## Finding the biaxial strain in the (001) plane that sets the density of GaP (zinc blende)

The goal is a density of 4.09 g/cm³ for GaP (zinc blende), within 0.01 g/cm³. We vary the biaxial strain in the (001) plane and calculate with PBEsol in VASP 6.6.1. Calculations are available only at -0.8, 0, +0.8 and +1.6 %.

The search begins at 0 %, with a result of 4.17 g/cm³. So far the value is too high. The next setting is +0.8 %, chosen because stretching a crystal usually lowers its density. It gives 4.13 g/cm³. A straight line through the last two points meets the target near +1.60 %. We take +1.6 %, the nearest setting, which gives 4.09 g/cm³. The tolerance is met, and the search ends here.

The table below lists all runs in the order in which they were made.

| strain (%) | density (g/cm³) |
|---|---|
| 0 | 4.17 |
| 0.8 | 4.13 |
| 1.6 | 4.09 |